We want to find the pressure at which HfSeS (P-3m1) has a lattice parameter a of 3.6175 Å, give or take 0.0070 Å. The runs use PBE+D3(BJ) in VASP. Only the settings 0, 2, 4 and 8 GPa can be computed, and the search is restricted to these values.

The search begins at 8 GPa, with a result of 3.5239 Å.

The result so far is too low, and pressure usually shortens the lattice parameters. On that basis the search continues with 2 GPa, which returns 3.6212 Å.

With this result inside the tolerance, the search is complete. It took two runs in total.

If we interpolate between the runs, the setting for exactly 3.6175 Å comes out at about 2.23 GPa.